# Setting the lattice parameter a of NaBiS2 (P4/mmm) by pressure

At what pressure does the lattice parameter a of NaBiS2 (P4/mmm) reach 3.98 Å, within 0.01 Å? Calculations with r2SCAN in VASP answer this. The available settings are 0, 1, 2, 3 and 4 GPa. No others can be computed.

At 0 GPa, the result is 4.06 Å. So far the result is too high. We know that pressure usually shortens the lattice parameters. That points to 1 GPa, which gives 4.04 Å. The linear estimate from the last two runs is about 4.0 GPa. We take 4 GPa, the nearest available, and obtain 3.98 Å. That is within the tolerance, so no further run is needed. Total: three runs.

Below is every run so far, listed in order of execution.

| pressure (GPa) | a (Å) |
|---|---|
| 0 | 4.06 |
| 1 | 4.04 |
| 4 | 3.98 |